Question: which of the 9 crystals of space group P4/nmm that contain nitrogen has a density of 13.0 g/cm³, within 0.3 g/cm³? The density is calculated with TPSS in VASP 6.6.1, one candidate at a time. Known in advance, the mean atomic mass of every candidate:

| candidate | mean atomic mass (u) |
|---|---|
| ScAlN2 | 24.99 |
| TaNbN | 95.95 |
| TaCrN | 82.32 |
| TaMoN | 96.97 |
| TiAlN2 | 25.72 |
| TiTaN | 80.94 |
| GaAlN2 | 31.18 |
| SrZnNF | 46.50 |
| TaAlN | 73.98 |

For crystals of space group P4/nmm that contain nitrogen, earlier results indicate that mean atomic mass and density mostly rise together: a higher mean atomic mass usually means a higher density. The next candidate is picked on this basis.

First candidate: TiAlN2, with a density of 4.7 g/cm³. Too low. Next candidate, higher in mean atomic mass: TaNbN (95.95 u), with 12.0 g/cm³. Below the target, so the choice moves to a higher mean atomic mass. TaMoN (96.97 u) gives 12.9 g/cm³. This meets the target of 13.0 g/cm³, so the search ends with this crystal.